The band gap of BN (wurtzite) as a function of biaxial strain in the (0001) plane: locating a target value

The aim here is to find the biaxial strain in the (0001) plane at which the band gap of BN (wurtzite) comes to 5.22 eV, within 0.01 eV. Each step is a PBE calculation run in Quantum ESPRESSO. Since calculations could be done at -2.25, -1.5, -0.75 and 0 % only, the question must be answered among these values.

The first run, at −1.5 %, gives 5.08 eV. Too low so far. Since one run alone does not show which way to go, a second one follows at −2.25 %, yielding 5.00 eV. A straight line through the last two runs reaches the target at about −0.19 %. The nearest available setting is 0 %, which gives 5.22 eV. The result is therefore acceptable and no further runs are needed.